### MnPt3O8 (C2/m): solving for the biaxial strain in the (001) plane at a wanted in-plane stress

The aim is the biaxial strain in the (001) plane at which MnPt3O8 (C2/m) has an in-plane stress of 1.239 GPa (tolerance 0.300 GPa). Runs were done with MACE-MPA-0 in MACE. Only -1.5, -0.75, +0.75 and +1.5 % can be run, and nothing in between.

First run, at +1.5 %: 2.291 GPa.

The last value is too high, and more stretching needs more tensile stress. The next setting is therefore +0.75 %, with a result of 1.355 GPa. The target was 1.239 GPa, and this result is within the tolerance, which ends the search.